Which of the 9 crystals of space group R3m has a net spin moment per atom of 0.35 μB? A result within 0.04 μB is accepted, and the net spin moment per atom is obtained for each candidate separately from LDA calculations in FLEUR. All structures used here had been relaxed beforehand, with PBEsol. For each candidate, the density of states near the Fermi level has been calculated previously. These values are collected in the table.

| candidate | DOS within 0.2 eV of the Fermi level (states/eV per atom) |
|---|---|
| Mn2NiAuSb2 | 0.38 |
| CdCoTe2 | 0.91 |
| Mn2NiCuSb2 | 0.47 |
| CdCoS2 | 0.70 |
| MnHgSeS | 0.53 |
| HfCrCN | 0.75 |
| CrAgTe2 | 0.21 |
| CdCoSe2 | 0.79 |
| TiCrCN | 0.74 |

The selection is guided by earlier results for crystals of space group R3m, in which a higher density of states near the Fermi level mostly accompanies a smaller net spin moment per atom.

The search is begun with Mn2NiAuSb2, for which 1.45 μB is obtained. As the result is too high, CdCoTe2 is taken next, its density of states near the Fermi level of 0.91 states/eV per atom being higher. The calculation gives 0.33 μB. This result is within the tolerance of the target, so the search among the crystals is complete.